# The biaxial strain in the (001) plane at which VWSi2Ge2 (P4/mmm) reaches a target volume per atom

The aim is to find the biaxial strain in the (001) plane that gives VWSi2Ge2 (P4/mmm) a volume per atom of 13.7 Å³, to within 0.1 Å³. We run calculations with optB86b-vdW in VASP 6.6.1 to find it. Only the following settings are possible for the runs: -2, -1, 0, +1 and +2 %.

At -1 %, the first run gives 13.9 Å³.

The result was too high, so the setting had to change. From physics, stretching a crystal usually gives it more volume. This points to -2 %, which gave 13.7 Å³.

This result is within the tolerance. The search took two runs in total.